The question is at which share of Ge replaced by Sn the bulk modulus of Si3Ge (R3m) reaches 79.60 GPa, within 0.60 GPa. I answer it with PET-OMat-S calculations in UPET 0.3.1. Only the following settings can be run: 0, 33.3, 66.7 and 100 %.

The first run, at 33.3 %, gives 75.98 GPa.
That is too low, and one run does not tell me which direction to go, so I tried 0 % next. It gives 79.69 GPa.
This is close enough to the target of 79.60 GPa, and the search ends after two runs.
For exactly 79.60 GPa, interpolation between the runs gives roughly 0.8 %.